The question is which strain along [100] under uniaxial stress gives Li2Al2SiGe3O12 (P1) a volume per atom of 10.82 Å³, within 0.01 Å³. It is answered by calculations with PBE, carried out in VASP. Calculations are available only at the following settings: -1.6, -0.8, 0, +0.8 and +1.6 %.

The first setting tried is 0 %, and the value there is 10.79 Å³.

It is known that stretching a crystal usually gives it more volume. With the current value too low, the next run therefore uses +1.6 % and returns 10.86 Å³.

A straight line through the last two runs reaches the target at about +0.69 %. The nearest available setting is +0.8 %, which gives 10.82 Å³.

This value is acceptable, being within the tolerance, and the search concludes with three runs in all.